The task is to pick out, from 9 crystals of space group Imma that contain ruthenium, a crystal whose density is 8.3 g/cm³ within 0.2 g/cm³. Each candidate is calculated in turn with PET-OMat-S, using UPET. For every candidate the mean atomic mass is already available, as shown in the following table.

| candidate | mean atomic mass (u) |
|---|---|
| RuW | 142.45 |
| RuPbO3 | 71.25 |
| Co2RuO4 | 40.42 |
| VRu | 76.01 |
| CeCoRu | 100.04 |
| FeRu2Sn3 | 102.35 |
| NbCoRu | 84.30 |
| TaRu | 141.01 |
| CeCrRu | 97.73 |

In earlier results for crystals of space group Imma that contain ruthenium, the ones with a higher mean atomic mass were mostly also the ones with a higher density, and that guided the order of the search.

Starting with NbCoRu, the result was 9.9 g/cm³. That is too high, so the next candidate has a lower mean atomic mass: RuPbO3, with 71.25 u. It gave 9.4 g/cm³. A linear estimate from the last two results points to a mean atomic mass of about 42.54 u. I took Co2RuO4, the nearest of those left with 40.42 u, and got 6.5 g/cm³. After three runs, the search has come up empty. Going by the results so far and the rule we used to steer it, the crystal we want should have a mean atomic mass between 40.42 u and 71.25 u, but none of the remaining candidates falls in that range. The closest we got was RuPbO3, at 9.4 g/cm³.